For YC2 (I4/mmm), which biaxial strain in the (100) plane brings the density to 4.29 g/cm³? We accept a result within 0.01 g/cm³. Calculations are done with PBE, using VASP 6.6.1. Runs are possible only at 0, +1, +2 and +3 %.

At 0 %, the first run gives 4.48 g/cm³. The current result is too high. We know that stretching a crystal usually lowers its density. So we move to +1 %. The result there is 4.42 g/cm³. Draw a straight line through the last two points. It hits the target near +3.2 %. The next run is at +3 % and gives 4.29 g/cm³. This is within the tolerance. The search ends after three runs.